At which pressure does the density of Zn3CdTe2Se2 (Pm) come to 5.615 g/cm³, within 0.007 g/cm³? Calculations with r2SCAN in VASP answer this. No values are stored for settings other than 0, 0.5, 1 and 1.5 GPa.

The first run, at 0 GPa, gives 5.559 g/cm³. It is known that pressure raises the density. With the current value too low, the next setting is 1 GPa, and it gives 5.661 g/cm³. By a linear estimate from the last two runs, the target lies at about 0.55 GPa. Running at 0.5 GPa, the nearest available setting, gives 5.611 g/cm³. This is within the tolerance, so the search ends here.